The task is to determine at which pressure the lattice parameter a of NaLiB2O4 (I-4) comes to 4.4496 Å within 0.0020 Å. Each run is a PBE calculation in VASP. Only the settings 0, 1.5, 3, 4.5 and 6 GPa are open to calculation, so the search proceeds over this list alone.

Our first run is made at 0 GPa, and it gives 4.4761 Å.

At this stage the value is too high. It is known that pressure usually shortens the lattice parameters, and so the setting 1.5 GPa should bring the value closer to the target. The run gives 4.4643 Å.

From a linear estimate through the last two runs, the target should lie near 3.4 GPa. The closest setting on offer is 3 GPa, which gives 4.4533 Å.

The value moved the right way, though not far enough. A run further on, at 6 GPa, gives 4.4330 Å.

The results at 3 GPa and 6 GPa bracket the target, so we choose 4.5 GPa between them. This gives 4.4428 Å.

No available setting meets the tolerance. The target of 4.4496 Å lies between the results for the neighbouring settings 3 GPa and 4.5 GPa, but both miss it by too much. Of the two, 3 GPa comes closest, giving 4.4533 Å, and a straight-line interpolation between them places the target at about 3.5 GPa.

The following table brings the runs together in the order in which they were made, so the steps of the exercise can be followed at a glance.

| pressure (GPa) | a (Å) |
|---|---|
| 0 | 4.4761 |
| 1.5 | 4.4643 |
| 3 | 4.4533 |
| 6 | 4.4330 |
| 4.5 | 4.4428 |